A crystal with a density of 4.67 g/cm³, to within 0.30 g/cm³, is to be found among 11 crystals of space group Pm. Each candidate is calculated in turn with PBEsol in VASP. The mean atomic mass of each candidate is already known and is listed below.

| candidate | mean atomic mass (u) |
|---|---|
| Pt2Ir2Si3Ge | 116.44 |
| HgZnTe2 | 130.29 |
| Co3NiGe2 | 63.46 |
| Hf2Nb2CN3 | 74.60 |
| Mg3Zn2CdO6 | 34.34 |
| ScAlGaInN4 | 39.06 |
| Ni3Sn2BiSb | 106.32 |
| Al4In6As2P7N | 58.88 |
| Y2GaAsN4 | 47.31 |
| Sr3CaBr2N2 | 61.34 |
| Ta3CrCN3 | 81.11 |

Among crystals of space group Pm, a higher mean atomic mass has mostly been found together with a higher density in earlier results, and the selection was guided accordingly.

First, Al4In6As2P7N is calculated, giving a density of 4.32 g/cm³.

With the result too low, Sr3CaBr2N2 is taken next, as its mean atomic mass of 61.34 u is higher. It gives 4.45 g/cm³.

The target of 4.67 g/cm³ is matched within the tolerance by this crystal, and the search was closed after two runs.